## Finding the biaxial strain in the (001) plane that gives GaRu (CsCl type) a set minimum optical phonon frequency

Which biaxial strain in the (001) plane gives GaRu (CsCl type) a minimum optical phonon frequency of 223.93 cm⁻¹, within 0.80 cm⁻¹? Each run is a PET-OMAD-S calculation in UPET 0.3.1. Calculations can be done at -1.5, -0.75, +0.75 and +1.5 % only.

First run at +0.75 %: 215.41 cm⁻¹.

Too low. One run does not show which way to go, so a second run is made at +1.5 %: 209.61 cm⁻¹.

On a straight line through the last two runs, the target falls at about -0.35 %. The run at -0.75 %, closest to that, gives 223.84 cm⁻¹.

That lies close enough to the target of 223.93 cm⁻¹, and the search stops here after three runs.

The table gives every run in the order it was carried out.

```
strain (%)  min. optical phonon at Γ (cm⁻¹)
0.75                                 215.41
1.5                                  209.61
-0.75                                223.84
```